ZnCdTeSe (R3m) and its density: a scan of share of Te replaced by S

To find the share of Te replaced by S giving ZnCdTeSe (R3m) a density of 5.59 g/cm³ (tolerance 0.03 g/cm³), a series of PBEsol calculations was carried out in GPAW. Calculations are available only at 0, 33.3, 66.7 and 100 %.

Starting at 0 %, the result is 5.73 g/cm³. A value above the target from the first run, taken at an end of the range, leaves only one direction open. Next in that direction is 33.3 %, with a result of 5.58 g/cm³. This lies within the tolerance, so the search ends here. By interpolation, a value of exactly 5.59 g/cm³ corresponds to about 31.1 %.